Finding the pressure that gives In2TeS (Ima2) a wanted lattice parameter c

For In2TeS (Ima2), the lattice parameter c is to be brought to 7.98 Å, within 0.02 Å, by choosing the pressure. Calculations with PET-OMat-S in UPET 0.3.1 at different settings settle the question. Here the available settings are 0, 1, 2, 3 and 4 GPa, and results exist for no others.

The first run, at 2 GPa, gives 8.11 Å. The result up to now is too high. It is known that pressure usually shortens the lattice parameters, so the setting should be changed in that sense, and we therefore try 4 GPa, obtaining 7.95 Å. The target falls between what 2 GPa and 4 GPa gave, so 3 GPa comes next and gives 8.03 Å. Since no further setting lies between 3 GPa and 4 GPa, and neither of their results is within the tolerance of the target, no setting satisfies the condition. The closest is 4 GPa, which gives 7.95 Å. Linear interpolation between the two results suggests that 7.98 Å would be met at about 3.6 GPa.